Out of 15 films with (11-20) faces, which one has a surface energy of 1.8 J/m² within 0.1 J/m²? Candidates are calculated one at a time with PET-OMAD-S+D3(BJ) in UPET to answer this. Earlier calculations already give the mean nearest-neighbour distance for every candidate, as listed here:

| candidate | crystal structure | film | mean nearest-neighbour distance (Å) |
|---|---|---|---|
| MgZn2SeS2(11-20) | P3m1 | 5.9 Å | 2.3037 |
| GaBPN(11-20) | R3m | 8.0 Å | 1.7087 |
| Al2GaP3(11-20) | P3m1 | 5.8 Å | 2.3227 |
| ZnTe(11-20) | wurtzite | 8.6 Å | 2.5704 |
| ZnSe(11-20) | wurtzite | 4.0 Å | 2.3639 |
| MgGeSe3(11-20) | R3c | 9.9 Å | 2.4311 |
| Ga5AsP4(11-20) | R3m | 5.8 Å | 2.3305 |
| Al5As2P3(11-20) | R3m | 5.9 Å | 2.3519 |
| In2AsP(11-20) | R3m | 10.6 Å | 2.5480 |
| ZnBeCdSe3(11-20) | P3m1 | 5.9 Å | 2.3160 |
| AlB2P3(11-20) | P3m1 | 5.1 Å | 1.9834 |
| Al2GaIn2As5(11-20) | R3m | 8.3 Å | 2.4827 |
| GaInN2(11-20) | P3m1 | 8.5 Å | 1.9527 |
| Cd2TeSe(11-20) | P3m1 | 6.6 Å | 2.6261 |
| In5SbP4(11-20) | R3m | 4.2 Å | 2.5210 |

Earlier results for films with (11-20) faces show that those with a larger mean nearest-neighbour distance mostly have a lower surface energy, which helps guide the choice of the next candidate.

The first candidate is Al5As2P3(11-20), and its surface energy comes out at 1.2 J/m². The value falls short, so the next choice is AlB2P3(11-20), whose mean nearest-neighbour distance of 1.9834 Å is smaller. Its result is 1.6 J/m². The last two results, joined by a straight line, suggest a mean nearest-neighbour distance of about 1.7992 Å. That makes GaBPN(11-20) the next choice, with 1.7087 Å, and it returns 1.9 J/m². This is the crystal we were looking for, so the search stops here.